Finding the biaxial strain in the (111) plane that gives CsCl (CsCl type) a wanted in-plane stress

At which biaxial strain in the (111) plane does the in-plane stress of CsCl (CsCl type) reach -0.328 GPa, within 0.030 GPa? We answer this with PBEsol calculations in Quantum ESPRESSO 7.5. Only the settings -1, -0.5, +0.5 and +1 % are available for runs.

The first run, at +1 %, gives 0.316 GPa. So far the result is too high. We know that more stretching needs more tensile stress, so we move to +0.5 % and get 0.162 GPa. A straight line through the last two runs reaches the target at about -1.09 %. The nearest available setting is -1 %, which gives -0.338 GPa. This is within the tolerance, so the search stops here.